Setting the Debye temperature of ZnSe (zinc blende) by variation of share of Zn replaced by Cd

This entry records a search for the share of Zn replaced by Cd at which ZnSe (zinc blende) has a Debye temperature of 198.1 K, to within 5.0 K. All runs use PBEsol in VASP. The accessible settings are limited to 0, 25, 50, 75 and 100 %, and the answer is therefore confined to these values.

The series began at 100 %, with a result of 183.5 K. Since the first run already sat at the end of the range and fell short of the target, the only settings left to test are on the opposite side. Setting 50 % was taken next and gave 219.5 K.

A straight line through the last two runs reaches the target at about 80 %. The nearest available setting, 75 %, gave 201.5 K. The result agrees with the target of 198.1 K within the tolerance, so no further runs are needed. The search took three runs.